Finding a suitable density among crystals of space group P-62m that contain copper

This example searches 14 crystals of space group P-62m that contain copper for a density of 7.723 g/cm³, within 0.300 g/cm³. Using GPAW 26.7.0 with PBE, we calculate the candidates one by one.

The table below gives the known mean atomic mass of each candidate.

\begin{tabular}{lr}
\hline
candidate & mean atomic mass (u) \\
\hline
Cu2PdRh3 & 90.4 \\
ZrNiCu & 71.2 \\
MnCuP & 49.8 \\
CaMgCuS3 & 37.4 \\
ZnCuSi & 52.3 \\
ScCuSi & 45.5 \\
Lu3CuTe2S3 & 104.4 \\
ZrCuP & 61.9 \\
CuPd2Rh3 & 97.5 \\
Al3CuTe2S3 & 55.1 \\
CaCuSi & 43.9 \\
In3CuTe2S3 & 84.4 \\
LiCuSi & 32.9 \\
Sc3CuTe2S3 & 61.1 \\
\hline
\end{tabular}

Earlier results for crystals of space group P-62m that contain copper show that those with a higher mean atomic mass mostly have a higher density, and this guides the choice of candidates.

Our first choice is ZnCuSi, and its density turns out to be 5.945 g/cm³.

That is too low, so the next candidate should have a higher mean atomic mass: ZrCuP, at 61.9 u. It gives 6.775 g/cm³.

A straight line through the last two results puts the target at a mean atomic mass of about 72.9 u. Of the remaining candidates, ZrNiCu comes nearest, with 71.2 u, and gives 7.824 g/cm³.

That is close enough to 7.723 g/cm³, and the search ends with this crystal.